The band gap of InAs (wurtzite) is calculated at several values of thickness of a film with (10-10) faces with PBE in GPAW, until it reaches 0.331 eV to within 0.050 eV. Runs can be carried out at 3.8, 7.6, 11.3 and 15.1 Å, and nowhere in between.

The search begins at 3.8 Å, which gives 1.319 eV. With the first result too high at an end of the range, only one side of the settings was left to try. Setting 7.6 Å came next and yielded 0.792 eV. The last step went the right way but not far enough, so the next run is at 15.1 Å. It gives 0.349 eV. That is close enough to the target of 0.331 eV, and the search stops after three runs.

The runs discussed, in the order in which they were done:

```
thickness (Å)  band gap (eV)
3.8                    1.319
7.6                    0.792
15.1                   0.349
```